Selection of crystals of three elements with a given maximum zone-centre phonon frequency without LO shift

Using PBE in SIESTA, the maximum zone-centre phonon frequency without LO shift of 9 crystals of three elements is calculated one candidate at a time until one lies within 10.00 cm⁻¹ of 443.88 cm⁻¹. The table below lists the bulk modulus of each candidate from earlier calculations.

| candidate | structure | bulk modulus (GPa) |
|---|---|---|
| Al3AsP2 | P3m1 | 76.6 |
| MgZnSe2 | R-3m | 66.8 |
| Al2SbAs | P-4m2 | 58.2 |
| ZrVCl6 | Fm-3m | 44.6 |
| Zn3Te2Se | P6_3mc | 54.1 |
| Ir3RuO8 | R-3 | 296.4 |
| Lu2InN3 | I4/mmm | 164.8 |
| Li2ZrN2 | P-3m1 | 130.8 |
| Li2HfN2 | P-3m1 | 129.9 |

Since earlier results for crystals of three elements mostly pair a higher bulk modulus with a higher maximum zone-centre phonon frequency without LO shift, the candidates are chosen accordingly.

1. Starting with ZrVCl6, the result is 362.24 cm⁻¹.
2. This is too low, so a crystal with a higher bulk modulus is next: Al3AsP2, with a bulk modulus of 76.6 GPa. It gives 430.99 cm⁻¹.
3. This lies below the target. With its higher bulk modulus of 129.9 GPa, Li2HfN2 is calculated next and gives 626.97 cm⁻¹.

After three runs, the search was closed without finding the sought crystal. The results indicate that a match requires bulk modulus from 76.6 GPa to 129.9 GPa. None of the candidates not yet computed lies within these bounds. The best result was 430.99 cm⁻¹, obtained for Al3AsP2.